This search determines the biaxial strain in the (0001) plane that brings the band gap of ZnHgS2 (P3m1) to 0.899 eV (tolerance 0.008 eV). Each run is an r2SCAN calculation in GPAW. The geometries come from a prior relaxation with PBEsol. Runs are available only at -3.6, -2.4, -1.2 and 0 %.

The search starts at −2.4 %, where the value is 0.850 eV. This is too low, and one run does not show which way to go, so a second run is made at −1.2 %. It gives 0.900 eV. The search is complete after two runs, since this value is within the tolerance. By interpolation between runs, a value of exactly 0.899 eV corresponds to about −1.22 %.